Which of 14 sulfur-doped crystals has a change in volume per atom of 4.34 %, within 0.40 %? Candidates are calculated one at a time with r2SCAN using the unnamed code. The following values of the distance to the site's neighbours were calculated earlier. There is one per candidate.

| candidate | crystal structure | defect | mean distance to neighbours (Å) |
|---|---|---|---|
| Ga3SbAs2 | P3m1 | S-doped, cell of 24 atoms | 2.500 |
| Hf3Nb2C5 | R-3m | S-doped, cell of 30 atoms | 2.512 |
| Th2BrN2Cl | P2_1/m | S-doped, cell of 24 atoms | 3.514 |
| AlN | wurtzite | S-doped, cell of 48 atoms | 2.234 |
| CaTiO3 | Pnma | S-doped, cell of 40 atoms | 2.281 |
| Ga3AlN4 | P3m1 | S-doped, cell of 32 atoms | 2.278 |
| Ca2CuO3 | Immm | S-doped, cell of 30 atoms | 2.161 |
| ZnWO4 | P2/c | S-doped, cell of 24 atoms | 2.237 |
| YAlAsP | Pmm2 | S-doped, cell of 32 atoms | 2.611 |
| Ga4CdSb4Se | R3m | S-doped, cell of 30 atoms | 2.519 |
| ZrTe | WC type | S-doped, cell of 36 atoms | 2.786 |
| ScTaC2 | R-3m | S-doped, cell of 28 atoms | 2.453 |
| SrSiO3 | cubic perovskite | S-doped, cell of 40 atoms | 2.262 |
| Sc4AlN5 | I4/m | S-doped, cell of 30 atoms | 2.418 |

Earlier results for sulfur-doped crystals show a trend. Those with a larger distance to the site's neighbours mostly have a smaller change in volume per atom. This trend guides the choice of candidates.

Candidate one is S-doped ZrTe. Its calculated change in volume per atom is -1.35 %. This lies below the target. Next is S-doped Sc4AlN5, whose distance to the site's neighbours is smaller, at 2.418 Å. Its result is 3.70 %. The result is below the target. The next candidate should have a smaller distance to the site's neighbours. That is S-doped CaTiO3, at 2.281 Å, which gives 4.29 %. The result is within the tolerance of the target. This crystal is the answer, found after three runs.